In this exercise, we search 9 crystals that contain gallium for one with a minimum optical phonon frequency of 238.91 cm⁻¹, to within 5.00 cm⁻¹. Each candidate is calculated separately with r2SCAN in VASP.

For each candidate, the volume per atom is known from earlier calculations, as shown in the table.

```
candidate  structure  volume per atom (Å³)
GaIn3N4        P-43m                 14.50
GaIn2Sb3       I-4m2                 33.08
GaAlN2        P4/mmm                  8.84
GaFe2Pt        F-43m                 13.24
AlGaAg2O4      P-3m1                 11.51
Sc2GaInO6      P-3m1                 12.28
Ba2TaGaO6      Fm-3m                 13.14
AlGaNi2      Heusler                 11.79
GaIn2Sb3        P3m1                 33.17
```

Earlier results for crystals that contain gallium show that those with a larger volume per atom mostly have a lower minimum optical phonon frequency. We use this to guide the choice.

The first candidate is AlGaNi2, and its minimum optical phonon frequency comes out as 165.76 cm⁻¹. We need a higher result, which points to a smaller volume per atom. GaAlN2, with 8.84 Å³, gives 237.18 cm⁻¹. We are within the tolerance now, so the search stops here with this crystal after two runs.